Calculations with MACE-MPA-0, performed in MACE 0.3.16, are used to determine the biaxial strain in the (110) plane at which the mean nearest-neighbour distance of BaF2 (fluorite) equals 2.71 Å to within 0.01 Å. Calculations are available only at the following settings: -3, -2, -1 and 0 %.

Starting at 0 %, one obtains 2.73 Å. So far the value is too high. It is known that stretching a crystal usually moves its atoms apart. The search therefore moves to −1 %, and the result is 2.71 Å. The result at −1 %, 2.71 Å, is sufficiently close to 2.71 Å. In total, two runs were needed.